Here I determine, with PW91 calculations in VASP 6.6.1, the biaxial strain in the (001) plane at which TiSi2O6 (C222) has a band gap of 3.950 eV within 0.004 eV. I could only run the calculations at 0, +1, +2 and +3 %.

The first run, at 0 %, gives 4.031 eV.

At the extreme setting used first, the computed value is too high. The remaining settings lie on a single side, and +2 % is taken next. It gives 3.999 eV.

I move further in the same direction to +3 %, since the last step was not enough. This gives 3.950 eV.

It meets the target of 3.950 eV within the tolerance, so I made no further runs.